### Finding the right biaxial strain in its plane for a chosen ionisation energy in AsI3 (single layer)

We look for the biaxial strain in its plane that gives AsI3 (single layer) an ionisation energy of 6.141 eV, within 0.005 eV. Each run is a WC calculation in Quantum ESPRESSO 7.5. These calculations start from structures that were already relaxed with PBEsol. Runs were possible at a fixed set of settings only. These were 0, +0.5, +1 and +2 %.

The search begins at +0.5 %, with a result of 6.157 eV. That is too high. One run does not show which way to go, so we try +1 %. It gives 6.186 eV. Fitting a straight line to the last two runs gives about +0.22 %. So the next run is at 0 %. It gives 6.131 eV. The search ends without a match. The target of 6.141 eV lies between the results for 0 % and +0.5 %, two neighbouring settings. Neither result is within the tolerance. The closest is 0 %, with 6.131 eV. A straight line between the two results reaches the target at about +0.19 %.